We want the band gap of GaIn3O6 (Pm) to come to 0.786 eV, give or take 0.005 eV, and we look for the strain along [100] under uniaxial stress that does this. Each run is a PBEsol calculation in VASP 6.6.1. We can only run the calculation at the following settings: 0, +1, +2 and +3 %.

We begin with 0 %, which gives 0.845 eV. With the first run at one end of the range giving too high a value, the search can only continue toward the other end. The next step is +1 %, which yields 0.817 eV.

A straight line through the last two runs reaches the target at about +2.1 %. The nearest setting available is +2 %, and it gives 0.786 eV. This is close enough to 0.786 eV, so the search is complete after three runs.